To find the biaxial strain in the (111) plane at which the volume per atom of LuAu (CsCl type) comes to 20.593 Å³ (within 0.030 Å³), I did a series of SCAN calculations with GPAW. Keep in mind that the calculations can only be done at -3, -2, -1 and 0 %.

I started at 0 %, which gave 20.828 Å³.

With the current value too high, and given that stretching a crystal usually gives it more volume, the sensible next step was -2 %. It produced 20.416 Å³.

The last two runs, joined by a straight line, point to roughly -1.1 %. I used -1 %, the closest available, and it gave 20.606 Å³.

That was close enough, so the search ended after three runs.